### Which of the crystals that contain indium has the elastic constant C13 we want

Among 11 crystals that contain indium, is there one whose elastic constant C13 comes to 87.7 GPa, within 4.0 GPa? The elastic constant C13 of each candidate is worked out in turn, using PBEsol in Quantum ESPRESSO.

Here are the candidates alongside their formation energy, as found in earlier calculations.

\begin{tabular}{lrr}
\hline
candidate & structure & formation energy (eV/atom) \\
\hline
In5As2P3 & I-4m2 & -0.20 \\
GaInAg2O4 & P-3m1 & -1.13 \\
CsInS2 & R-3m & -0.92 \\
ScInCu2O4 & R-3m & -1.80 \\
ScGa2InO6 & P3m1 & -2.16 \\
ScGa2InO6 & P-3m1 & -2.30 \\
ScInN2 & P-4m2 & -0.88 \\
GaInBP3 & P3m1 & -0.03 \\
Al2InN3 & P-3m1 & -0.75 \\
AlIn2N3 & P-3m1 & -0.26 \\
AlInCdSe4 & I-4 & -0.65 \\
\hline
\end{tabular}

Previous results for crystals that contain indium suggest a useful rule: where the formation energy is higher, the elastic constant C13 is mostly lower. The search makes use of this.

The search opens with ScInN2, and the result is 122.9 GPa.

The last result is too high. Going to a higher formation energy means In5As2P3, with -0.20 eV/atom, and its result is 48.8 GPa.

From the last two results, the linear estimate is a formation energy of about -0.56 eV/atom. AlInCdSe4 comes nearest among those not yet tried, with -0.65 eV/atom, and gives 26.1 GPa.

Here the rule of thumb fails: the value for AlInCdSe4 moves away from the target, so the formation energy cannot be all that matters. The search carries on. To bring the value up, the next choice has a lower formation energy: Al2InN3, at -0.75 eV/atom, giving 85.4 GPa.

This is the crystal being sought, so the search ends here.